We screen 10 crystals of space group Cm for a Debye temperature of 353.9 K, with a tolerance of 20.0 K. Each calculation uses PET-OMAD-S in UPET and treats a single candidate.

For each candidate, the mean nearest-neighbour distance is known from previous calculations. These values are shown below.

```
candidate	mean nearest-neighbour distance (Å)
ZnCd3Hg4Te8	2.77
TaWCN	2.17
Si5Ge5Sn2	2.44
Ti3Mo3C5	2.06
TaNbCN	2.22
Ge9Sn	2.47
ZrSi5Ge5C	2.24
Sr4IBr7	3.04
Hf2TaVC2	2.14
Ga4SbAs2P	2.43
```

The choice of candidates follows a trend in earlier results for crystals of space group Cm. There, a larger mean nearest-neighbour distance mostly comes with a lower Debye temperature.

We compute TaNbCN first and obtain 569.4 K. This exceeds the target. The next candidate has a larger mean nearest-neighbour distance. We choose Ge9Sn, with 2.47 Å, which yields 290.9 K. We draw a straight line through the last two results. It places the target near a mean nearest-neighbour distance of 2.41 Å. The nearest remaining candidate, Ga4SbAs2P at 2.43 Å, gives 304.7 K. The result undershoots. A smaller mean nearest-neighbour distance should help, so we take ZrSi5Ge5C (2.24 Å). It returns 339.4 K. This crystal is therefore the one sought, and the search ends.